The task is to find which of 11 crystals of space group I-4m2 has a mean nearest-neighbour distance of 2.544 Å, within 0.030 Å. The mean nearest-neighbour distance is computed with PET-OMAD-S in UPET, one candidate at a time.

We already have the mean atomic mass for all candidates, as listed here.

```json
[
  {"candidate": "MgCd4Se5", "mean atomic mass (u)": 86.88},
  {"candidate": "Zn4BeS5", "mean atomic mass (u)": 43.08},
  {"candidate": "TiSiC", "mean atomic mass (u)": 29.32},
  {"candidate": "Ge5C", "mean atomic mass (u)": 62.53},
  {"candidate": "Al2Ga2InP5", "mean atomic mass (u)": 46.31},
  {"candidate": "In2GeS4", "mean atomic mass (u)": 61.50},
  {"candidate": "MgCd4SeS4", "mean atomic mass (u)": 68.12},
  {"candidate": "Cd5TeSe4", "mean atomic mass (u)": 100.55},
  {"candidate": "Cd2PbSe3", "mean atomic mass (u)": 111.49},
  {"candidate": "LaLuV2O8", "mean atomic mass (u)": 45.31},
  {"candidate": "K3NaCu4Mo4N8", "mean atomic mass (u)": 44.52}
]
```

Among crystals of space group I-4m2, a higher mean atomic mass has mostly gone with a larger mean nearest-neighbour distance in earlier results, and this guides which candidate to try next.

1. First up is TiSiC, with a calculated mean nearest-neighbour distance of 1.928 Å.
2. Since the value is too low, the next choice is MgCd4Se5, whose mean atomic mass of 86.88 u is higher. It yields 2.615 Å.
3. That is above the target, so the next candidate should have a lower mean atomic mass: MgCd4SeS4, whose mean atomic mass is 68.12 u. It gives 2.514 Å.

That meets the requirement, and this crystal is the one the search was after. The search took three runs.